**Selecting among crystals that contain lanthanum by volume per atom**

Which of 10 crystals that contain lanthanum has a volume per atom of 22.168 Å³, within 0.600 Å³? The volume per atom is determined for one candidate at a time with SevenNet 0.13.0 using SevenNet-0. For all candidates the mean atomic mass is available in advance, as the following table shows.

| candidate | structure | mean atomic mass (u) |
|---|---|---|
| LaHfFe4Si4 | C2/m | 65.3 |
| La2IrSn4 | Amm2 | 135.0 |
| Ba2LaSbO6 | C2/m | 63.1 |
| KLaRu2O6 | P4/mmm | 47.6 |
| LaAgW2O8 | C2/m | 61.9 |
| LaLuAl2O6 | R32 | 46.4 |
| LaYGa2O6 | P4/mmm | 46.3 |
| La5Sn3 | P6_3/mcm | 131.3 |
| LaYSc2O6 | P-6m2 | 41.4 |
| LaGdAg4Sn4 | P4mm | 120.2 |

Among crystals that contain lanthanum, earlier results indicate that a higher mean atomic mass mostly goes together with a larger volume per atom, which served as a guide in selecting the next candidate.

LaAgW2O8 is taken as the first candidate and yields 14.444 Å³. As the result falls short of the target, the search turns to a crystal with a higher mean atomic mass, namely LaGdAg4Sn4 (120.2 u), and obtains 24.737 Å³. The value lies above the target, which points to a candidate whose mean atomic mass is lower. For LaHfFe4Si4, with 65.3 u, the result is 14.748 Å³. Taken together, the results obtained so far and the rule that guided the search place the desired crystal at a mean atomic mass between 65.3 u and 120.2 u, yet none of the untried candidates falls within that window. The closest value came from LaGdAg4Sn4, at 24.737 Å³.